The question was which of 8 crystals of space group R3c has an entropy at 298 K of 13.8 J/(K·mol of atoms), within 0.3 J/(K·mol of atoms). The entropy at 298 K was calculated with PET-OMAD-S in UPET, for one candidate at a time.

Listed below is the volume per atom of each candidate, taken from earlier calculations.

| candidate | volume per atom (Å³) |
|---|---|
| AlInO3 | 10.217 |
| NaNbO3 | 11.983 |
| ScAlO3 | 9.751 |
| LiTaO3 | 10.492 |
| LiOsO3 | 9.655 |
| LiNbO3 | 10.517 |
| AlGaO3 | 9.115 |
| AlBiO3 | 11.021 |

In the search, use was made of earlier results for crystals of space group R3c, which show that a higher entropy at 298 K is mostly found together with a larger volume per atom.

First, AlBiO3 was calculated, with a result of 20.5 J/(K·mol of atoms). The result exceeded the target, and AlGaO3, whose volume per atom was 9.115 Å³, was chosen for its smaller volume per atom. It gave 13.8 J/(K·mol of atoms). The tolerance is met, so this is the crystal that was being looked for.